Using the unnamed code with PBEsol, runs at several values of the biaxial strain in the (001) plane are made until the density of Ti2WMoSi4 (Pmm2) is within 0.02 g/cm³ of 6.86 g/cm³. Runs are available only at the following settings: -3, -1.5, 0, +1.5 and +3 %.

Starting at 0 %, the calculation gives 7.07 g/cm³. Going to +3 % is the natural next step, because the value is too high and stretching a crystal usually lowers its density. The run at +3 % gives 6.87 g/cm³. That falls within the tolerance, which completes the search in two runs.